At what biaxial strain in the (001) plane does the mean nearest-neighbour distance of Li2GaRh (F-43m) come to 2.588 Å (within 0.002 Å)? To find out, we ran PET-OMat-S calculations in UPET. Runs can only be done at the following settings: -3, -1.5, 0, +1.5 and +3 %.

The first result, at 0 %, is 2.598 Å. The value so far is too high. Since stretching a crystal usually moves its atoms apart, the next setting to try is -3 %, and it gives 2.587 Å. This is close enough to the target of 2.588 Å, which ends the search after two runs.